## Finding the share of Ga replaced by In at which GaP (wurtzite) reaches a target lattice parameter a

Question: at which share of Ga replaced by In does the lattice parameter a of GaP (wurtzite) reach 4.10 Å, within 0.02 Å? Calculations with PET-OMAD-S in UPET answer it. Runs are possible only at 0, 33.3, 50, 83.3 and 100 %.

The first try uses 0 % and yields 3.83 Å.

The opening run takes an extreme setting. Its value comes out too low, so only the settings on one side stay in play. Next is 50 %, which gives 3.99 Å.

The last two runs, joined by a straight line, point to about 84 %. The next run, at 83.3 %, the nearest available setting, gives 4.10 Å.

The result is close enough to the target of 4.10 Å. The search stops here.